Task: among 14 films that contain silicon, find one with a work function of 4.35 eV, within 0.04 eV. The work function is calculated one candidate at a time with PBE in VASP.

Earlier calculations give the mean nearest-neighbour distance of each candidate:

```
candidate         crystal structure                     film  mean nearest-neighbour distance (Å)
LaPt2SiGe(100)               P4/nmm                    4.4 Å                               2.5531
HfPdSi(001)                    Pnma                   15.2 Å                               2.5733
YbZrSi2(010)                   Amm2                    6.1 Å                               2.6385
TiSi(010)                      Cmmm                   10.5 Å                               2.6334
TaWSi4(100)                    Cmmm                    6.9 Å                               2.5807
SrAg2Si2(100)                I4/mmm                    8.8 Å                               2.6231
CoAuSi4(11-20)                 R-3m                    3.9 Å                               2.2914
HfSi2(001)                     Cmcm                    9.1 Å                               2.5355
Ni3Pd2PtSi3(010)               Amm2                   10.6 Å                               2.3551
BaSi2(11-20)              CdI2 type                   10.2 Å                               2.7403
ZrPtSi2(110)                 Pmn2_1                   10.0 Å                               2.5121
SiC(11-20)                     P3m1                    9.3 Å                               1.7429
TaSi2(001)                     Fddd                   13.0 Å                               2.5692
CoNi2PtSi4(010)                   –  12 Å, Co at the surface                               2.2820
```

Among films that contain silicon, those with a larger mean nearest-neighbour distance mostly have a smaller work function, according to earlier results. The choice follows that. To begin, SrAg2Si2(100) was calculated. It gives 3.81 eV. Too low. A crystal with a smaller mean nearest-neighbour distance comes next: Ni3Pd2PtSi3(010), at 2.3551 Å. It gives 4.73 eV. A straight line through the last two results puts the target at a mean nearest-neighbour distance of about 2.4658 Å. Closest among those left is ZrPtSi2(110) (2.5121 Å), which gives 4.55 eV. Above target, so TaWSi4(100) is chosen for its larger mean nearest-neighbour distance of 2.5807 Å. It yields 4.25 eV. Linear estimate from the last two results: a mean nearest-neighbour distance near 2.5578 Å. Of the remaining candidates, LaPt2SiGe(100), at 2.5531 Å, comes nearest. Result: 4.08 eV. The rule of thumb fails for LaPt2SiGe(100), whose result drifted from the target. More than mean nearest-neighbour distance is at work. To bring the value up, the next candidate has a smaller mean nearest-neighbour distance: HfSi2(001) (2.5355 Å). It returns 4.33 eV. With this result, the crystal sought is identified.